This memo sets out a search for the biaxial strain in the (0001) plane giving Nb2BiSbS4 (P-3m1) an in-plane stress of -2.0 GPa within 0.2 GPa, using PBE calculations in CP2K 2026.2. Only the settings -1, -0.5, +0.5 and +1 % are available for calculation.

We began at -0.5 %, which gives -1.0 GPa. With the current result too high, the search moves to -1 %, because more stretching needs more tensile stress. The new value is -2.1 GPa. That is close enough to the target, and the search stops at this point.